Worked exercise: using PBE in Quantum ESPRESSO, determine the share of S replaced by Se for which the volume per atom of SrS (rock salt) equals 30.459 Å³ to within 0.200 Å³. It should be borne in mind that the computations are limited to 0, 25, 50, 75 and 100 %.

A first calculation at 50 % yields 29.491 Å³. Too low so far. To learn which way the value moves, we add a run at 100 %, which yields 31.173 Å³.

A linear estimate from the last two runs puts the target at roughly 79 %. The nearest setting we can use is 75 %, and there the result is 30.341 Å³. That result is close enough to the target of 30.459 Å³, and the search ends after three runs.